### A search among crystals of four elements for a chosen effective hole mass

I searched 9 crystals of four elements for an effective hole mass of 0.416 mₑ, allowing 0.050 mₑ. The calculations were made with WC in SIESTA 5.4.2, one candidate after another. All structures had first been relaxed with PBEsol, and the calculations were made on those.

For each candidate, the minimum direct gap has been calculated previously and is given in the following table.

| candidate | minimum direct gap (eV) |
|---|---|
| Ti2SnPbO6 (P4/mmm) | 1.2 |
| ZnCdHgTe3 (Imm2) | 0.4 |
| Sr3HfTiO7 (I4mm) | 2.1 |
| AlGa4AsP4 (R3m) | 1.4 |
| Sr3ZrHfO7 (I4mm) | 3.4 |
| TaNbIn2O8 (P2) | 3.5 |
| Al4GaInP6 (C222) | 1.5 |
| LaYSc2O6 (P3m1) | 3.4 |
| Y2ScAlO6 (P-6m2) | 3.1 |

For crystals of four elements, earlier results indicate that the effective hole mass is mostly larger where the minimum direct gap is larger. The choice of candidates followed this.

The search began with LaYSc2O6, which gave 1.208 mₑ.

That is too high, so I took a crystal with a smaller minimum direct gap next: Sr3HfTiO7, with a minimum direct gap of 2.1 eV. It gave 1.387 mₑ.

Against the rule of thumb, Sr3HfTiO7 took the value away from the target, which shows that the minimum direct gap is not all that counts. The search continued from there. As the value was too high, I moved to Ti2SnPbO6, whose minimum direct gap of 1.2 eV is smaller. It gave 0.386 mₑ.

This is the crystal sought. The search took three runs in total.